The aim is to find which of 10 crystals of space group I4mm has a degree of spin polarisation near the Fermi level of 23.44 %, within 3.00 %. The degree of spin polarisation near the Fermi level is calculated for one candidate at a time, with PBE in CP2K 2026.2.

The candidates and their known mean atomic masses are listed below.

```
candidate,mean atomic mass (u)
BaSrRhO4,56.0
KLaCrO4,42.0
KLaMoO4,48.3
FeCoPt,103.3
HfTiCrN3,53.4
NaYVO4,32.4
Mn2Ag3Pd3,94.1
NaLuVO4,44.7
NaLaVO4,39.5
RuWO5,52.1
```

Among crystals of space group I4mm, a higher mean atomic mass mostly goes with a lower degree of spin polarisation near the Fermi level, as earlier results show. The search uses this to choose the next candidate. The first calculation is for HfTiCrN3. It yields a degree of spin polarisation near the Fermi level of 1.07 %. Being below the target, this calls for a candidate with a lower mean atomic mass. NaLaVO4, at 39.5 u, gives 88.59 %. A straight line through the last two results puts the target at a mean atomic mass of about 49.8 u. Of the crystals left, KLaMoO4 comes nearest (48.3 u) and gives 45.90 %. A straight line through the last two points indicates a mean atomic mass of about 52.9 u, and RuWO5, whose mean atomic mass of 52.1 u is the nearest among the rest, returns 21.93 %. With this result, the target of 23.44 % is met within the tolerance. The crystal sought has thus been found.